This search covers 10 crystals of space group P6_3/mmc that contain nitrogen. The target is a maximum zone-centre phonon frequency without LO shift of 1144 cm⁻¹, with a tolerance of 30 cm⁻¹, and I calculate the candidates singly with PBEsol in VASP.

Before choosing, I collected the bulk modulus of each candidate from earlier calculations, as shown in the following table.

| candidate | bulk modulus (GPa) |
|---|---|
| LaN | 109.58 |
| Ti3AlN2 | 189.26 |
| ScN | 171.63 |
| V2InN | 172.21 |
| CaMoN2 | 236.75 |
| WN2 | 380.33 |
| Ti3InN2 | 179.90 |
| Hf2InN | 159.87 |
| YN | 138.40 |
| MoN2 | 354.34 |

To choose the next candidate, I relied on earlier results for crystals of space group P6_3/mmc that contain nitrogen: in these, a higher bulk modulus mostly comes with a higher maximum zone-centre phonon frequency without LO shift.

First I calculated Ti3InN2, and the maximum zone-centre phonon frequency without LO shift is 576 cm⁻¹. Since the result is too low, I moved to MoN2, whose bulk modulus is higher at 354.34 GPa. The result is 1138 cm⁻¹. This crystal meets the target of 1144 cm⁻¹, and I stopped the search here.